## Which of the crystals that contain sodium has the wanted band gap

Target: a band gap of 1.253 eV, within 0.100 eV. The candidates are 12 crystals that contain sodium. We run r2SCAN calculations in GPAW 26.7.0, one crystal after another.

For each candidate, the formation energy is known from earlier calculations. The table lists these values.

| candidate | structure | formation energy (eV/atom) |
|---|---|---|
| NaPt2S3 | R-3m | -0.7496 |
| NaHfNbPbO6 | F-43m | -2.7239 |
| Na2PtI6 | Fm-3m | -0.8172 |
| Na2HgI4 | I-4 | -1.1014 |
| NaCuHg | P-6m2 | 0.0559 |
| NaTeHO4 | P2_1/c | -1.2123 |
| Na2ZnHgH6 | Fm-3m | 0.0442 |
| NaAgSe | I4/mmm | -0.6516 |
| KNa5Sb2 | P3m1 | -0.5602 |
| NaAlAg3 | P6/mmm | -0.0328 |
| NaAuTe4 | P2/c | -0.3215 |
| Na6ZnGe2 | C2/m | -0.1479 |

In earlier results for crystals that contain sodium, candidates whose formation energy is higher mostly have a band gap that is smaller. We rely on this when choosing.

For NaAuTe4, the first candidate, we get 0.624 eV.

Since the value is too low, we look for a lower formation energy. NaPt2S3 has -0.7496 eV/atom. It gives 1.216 eV.

This is the crystal the search was after. It took two runs to find it.